Which of 9 crystals that contain zinc has a band gap of 1.239 eV, within 0.100 eV? The candidates are calculated one by one with LDA in Quantum ESPRESSO. Prior to these calculations, all structures were relaxed with PBEsol.

Prior to the search, the mean atomic mass of each candidate is known. These values are given below.

| candidate | mean atomic mass (u) |
|---|---|
| MgZnO2 (Pmn2_1) | 30.4 |
| Zn2SeS (R3m) | 60.4 |
| ZnHgO2 (R3m) | 74.5 |
| Zn13Cr (C2/m) | 64.4 |
| Zn2SeO (P-4m2) | 56.4 |
| MgZn3O4 (Cc) | 35.6 |
| ZnF2 (rutile) | 34.5 |
| ZnCoRuSi (F-43m) | 63.4 |
| Mg2ZnO3 (I4/mmm) | 27.0 |

Among crystals that contain zinc, a higher mean atomic mass has mostly gone with a smaller band gap in earlier results, and the search makes use of this.

Starting with Zn2SeO, the calculation gives a band gap of 0.000 eV.

This is too low, so a crystal with a lower mean atomic mass is taken next: MgZn3O4, whose mean atomic mass is 35.6 u. It gives 1.320 eV.

This identifies the crystal sought, after two runs.